Task: find the pressure that brings the density of Ca2AuN (Heusler) to 6.68 g/cm³ (tolerance 0.04 g/cm³). Method: r2SCAN, program: GPAW. The calculations are restricted to the settings 0, 2.5, 5, 7.5 and 10 GPa.

The first run, at 0 GPa, gives 6.38 g/cm³. The value so far is too low. Since pressure raises the density, the next run uses 5 GPa. It gives 6.78 g/cm³. Since the target falls between the values at 0 GPa and 5 GPa, the run at 2.5 GPa comes next. The result is 6.59 g/cm³. Between 2.5 GPa and 5 GPa there is no further setting, and the target 6.68 g/cm³ falls between their results. Neither is within the tolerance. The best available setting is 2.5 GPa, which gives 6.59 g/cm³. Interpolating linearly gives an estimate of about 3.7 GPa.